### Worked example: searching crystals of three elements for a given shear modulus

Using GPAW and rSCAN, the shear modulus of 11 crystals of three elements is calculated candidate by candidate until one reaches 47.09 GPa within 5.00 GPa.

Earlier calculations give the following values of volume per atom for the candidates.

| candidate | structure | volume per atom (Å³) |
|---|---|---|
| NaLiS | half-Heusler | 19.653 |
| CsLiSe | P4/nmm | 29.277 |
| ScAlN2 | P4/mmm | 9.972 |
| RbKTe | half-Heusler | 48.895 |
| ScInN2 | P4/mmm | 11.984 |
| Al4AsP3 | I-42m | 21.046 |
| LiZnP | half-Heusler | 15.463 |
| LiZnAs | half-Heusler | 17.180 |
| TiPdGe | half-Heusler | 17.217 |
| NaLi3I4 | Pm-3m | 29.235 |
| TiNiSn | half-Heusler | 17.087 |

To guide the choice, we use a trend from earlier results for crystals of three elements: those with a larger volume per atom mostly have a lower shear modulus.

1. We begin with TiNiSn and obtain 76.98 GPa.
2. To bring the value down, Al4AsP3 is calculated (volume per atom 21.046 Å³, larger): 50.26 GPa.

Here we have found the crystal in question, and no further run is needed.